# Using biaxial strain in the (110) plane to steer ZrTiPb2O6 (I4/m) toward a chosen mean nearest-neighbour distance

The aim is to find the biaxial strain in the (110) plane at which ZrTiPb2O6 (I4/m) has a mean nearest-neighbour distance of 2.1225 Å, to within 0.0008 Å. The runs use PET-OMat-S in UPET 0.3.1. Only the settings -1, 0, +1 and +2 % are available, so the search is limited to these values.

First setting: 0 %. Result: 2.1381 Å. So far the result is too high. We know that stretching a crystal usually moves its atoms apart, so the next run uses -1 %. It gives 2.1228 Å. This meets the target of 2.1225 Å within the tolerance. The search is complete.